At which biaxial strain in the (001) plane does the volume per atom of SrMnO3 (C222_1) come to 11.31 Å³, within 0.04 Å³? This is found out here by a series of calculations with PBEsol, carried out in VASP. For this question, the settings at which runs can be carried out are -1.5, 0, +1.5 and +3 %, and no others.

The search is started at 0 %, where 11.56 Å³ is obtained. A value that is too high has been obtained. As stretching a crystal usually gives it more volume, the next run is made at −1.5 %. This run yields 11.31 Å³. The difference from the target, 11.31 Å³, is now within the tolerance, so the search can be ended.